## Screening films with (10-10) faces by surface energy

Among 13 films with (10-10) faces, we seek one whose surface energy is 0.788 J/m², to within 0.090 J/m². Runs in Quantum ESPRESSO with PBE give the surface energy candidate by candidate. From earlier calculations, the candidates have the following mean nearest-neighbour distances:

```
candidate       crystal structure    film  mean nearest-neighbour distance (Å)
TaMoN2(10-10)               P-3m1   5.0 Å                               2.1208
CsTlI2(10-10)               P-3m1   9.0 Å                               3.4983
ZnCo(10-10)                P6/mmm   7.1 Å                               2.4483
TaN(10-10)                  P-62m   7.6 Å                               2.0920
Al(10-10)                P6_3/mmc   4.9 Å                               2.7617
Sc2Pb(10-10)             P6_3/mmc  17.8 Å                               3.0077
AlP(10-10)               wurtzite  16.8 Å                               2.3535
Ti2CN(10-10)                 R-3m   3.5 Å                               1.9910
ZrAl2(10-10)             P6_3/mmc  13.7 Å                               2.7576
TiPdGe(10-10)               P-62m   3.8 Å                               2.5740
Al3Cu2(10-10)               P-3m1   3.6 Å                               2.5044
Ta2NbN3(10-10)              P-62m   8.9 Å                               2.1540
Zn(10-10)                     hcp  11.5 Å                               2.6558
```

In films with (10-10) faces, a larger mean nearest-neighbour distance usually comes with a lower surface energy, according to earlier results. The search relies on this.

The candidate Ti2CN(10-10) goes first and gives 2.664 J/m².

Since the value is too high, we choose Al(10-10), whose mean nearest-neighbour distance is larger at 2.7617 Å. Its result is 0.801 J/m².

The result matches the target of 0.788 J/m² within the tolerance. This is the crystal the search looks for.